Calculations with PBEsol in the unnamed code were used to find which of 13 crystals that contain yttrium has a Debye temperature of 551 K, within 20 K. We calculated one candidate at a time. Previous calculations give the mean nearest-neighbour distance of all candidates. They are summarised in the table that follows.

```
candidate   structure  mean nearest-neighbour distance (Å)
Y3NbO7           Pnma                               2.0816
LuYB4C4          P4/m                               1.7377
Y4InN5           R-3m                               2.4012
YScN2          P4/mmm                               2.3368
Y2ZnPt         P4/mmm                               3.0017
YIn4N5         I4/mmm                               2.2900
Y2Mn2O7         Fd-3m                               1.9654
Y3CuN           Pm-3m                               2.5371
YB2C2          P4/mbm                               1.7459
Na3Y2ScO6        C2/m                               2.2404
YAlN2          P4/mmm                               2.2767
LaYSe3           Pnma                               2.8205
LuY3Ni4Sb4      P-43m                               2.6980
```

Among crystals that contain yttrium, a larger mean nearest-neighbour distance mostly goes with a lower Debye temperature, according to earlier results. We use this to guide the search.

For the first candidate, YIn4N5, the Debye temperature came out as 510 K. With the result below the target, we turned to Na3Y2ScO6, whose mean nearest-neighbour distance of 2.2404 Å is smaller. It yielded 536 K. It is therefore the crystal that was looked for. The search required two runs.